Which of 10 crystals of two elements has a transverse speed of sound of 1.9 km/s, to within 0.2 km/s? The transverse speed of sound is calculated with PBE in VASP 6.6.1, one candidate at a time. The following table lists the mean nearest-neighbour distance of the candidates, as found in earlier calculations.

```
candidate,structure,mean nearest-neighbour distance (Å)
Co3Ag,Cu3Au type,2.61
AlAg,R-3m,2.81
NbB2,P6/mmm,2.02
EuS,rock salt,2.92
TaTe4,P4/mcc,2.90
Si7C,P-43m,2.14
MgAg3,Cu3Au type,2.94
Hf2Zn,I4/mmm,2.92
HgTe,wurtzite,2.88
HfAg3,Cu3Au type,3.00
```

For crystals of two elements, earlier results indicate that the transverse speed of sound is mostly lower where the mean nearest-neighbour distance is larger. We let this steer the search.

1. For the first candidate, Hf2Zn, we obtain a transverse speed of sound of 2.2 km/s.
2. Too high, so a larger mean nearest-neighbour distance is wanted. We take HfAg3 (3.00 Å), which yields 1.5 km/s.
3. A straight line through the last two results puts the target at a mean nearest-neighbour distance of about 2.95 Å. Of the candidates left, MgAg3 (2.94 Å) comes nearest, and it gives 1.8 km/s.

This is the crystal that meets the target of 1.9 km/s, and we stop after three runs.